This search goes through 12 films that contain germanium to find one with a surface energy of 1.01 J/m² within 0.04 J/m². The calculations use PBE in CP2K, one crystal at a time. The following table lists the mean nearest-neighbour distance of each candidate, taken from earlier calculations.

```
candidate       crystal structure    film  mean nearest-neighbour distance (Å)
V2WGe6(001)                  C222  19.9 Å                               2.5679
GeO2(0001)                 P3_221  11.4 Å                               1.7592
Si2GeC(11-20)                P3m1   5.2 Å                               1.9990
HfGe2(001)                   Cmcm   3.8 Å                               2.6523
Pd2SiGe(001)                 P2_1  21.4 Å                               2.4758
NiSiGe(110)          half-Heusler   5.9 Å                               2.4047
RhGe(11-20)              wurtzite   3.7 Å                               2.4772
WGe2(001)                  I4/mmm  16.4 Å                               2.7058
PdPtGe2(010)               Pmn2_1  11.4 Å                               2.5284
TiGe2(010)                   Fddd  13.0 Å                               2.6349
SiGe2Pb(11-20)               P3m1  10.4 Å                               2.5115
Cu2GeSe3(010)                Imm2  17.8 Å                               2.4053
```

Among films that contain germanium, a larger mean nearest-neighbour distance has mostly gone together with a higher surface energy in earlier results. The search uses this as a guide.

For Si2GeC(11-20), the first crystal calculated, the result is 0.56 J/m².

To bring the value up, we go to a larger mean nearest-neighbour distance. The candidate NiSiGe(110), at 2.4047 Å, gives 1.00 J/m².

This crystal is the one sought, and the search ends with two runs in total.